### Target volume per atom of Al3AsP2 (P3m1): scan over biaxial strain in the (0001) plane

This search looked for the biaxial strain in the (0001) plane at which Al3AsP2 (P3m1) had a volume per atom of 21.02 Å³, within 0.04 Å³. All runs used PBEsol in VASP. The available settings were -2.4, -1.6, -0.8 and 0 %, and no runs were made at other values.

A first run was made at 0 %. It gave 21.25 Å³.

The result was too high, and it is known that stretching a crystal usually gives it more volume. The search therefore moved to −0.8 %, which gave 21.01 Å³. This was close enough to the target, and we stopped the search at that point.